**Progress on matching a set minimum direct gap among crystals that contain germanium**

Using MS0 in VASP, we searched among 8 crystals that contain germanium for one whose minimum direct gap is 0.589 eV, allowing a deviation of 0.100 eV, and calculated the candidates one by one. For each of the candidates, the volume per atom is available from previous calculations, as shown below.

\begin{tabular}{lrr}
\hline
candidate & structure & volume per atom (Å³) \\
\hline
Sr2SiGeO6 & Fm-3m & 10.48 \\
GeSnSeS & R3m & 23.89 \\
GeSiC2 & P3m1 & 11.06 \\
Si5GeSn2 & Cmm2 & 23.67 \\
TiGeO4 & I-4m2 & 11.06 \\
SiGe & zinc blende & 21.22 \\
Ba2SiGeO6 & Fm-3m & 11.55 \\
Ca2SiGeO6 & Fm-3m & 9.79 \\
\hline
\end{tabular}

The selection was guided by the trend seen earlier for crystals that contain germanium, in which a larger volume per atom mostly comes with a smaller minimum direct gap.

The search opened with TiGeO4, which gave 3.218 eV. That was higher than wanted, so the search continued with GeSnSeS, which has a larger volume per atom at 23.89 Å³. Its result was 0.373 eV. Following a straight line through the previous two results, we looked for a volume per atom near 22.92 Å³. The best match left was Si5GeSn2, with 23.67 Å³, and it gave 0.626 eV. The search therefore stopped with this crystal as the one being looked for.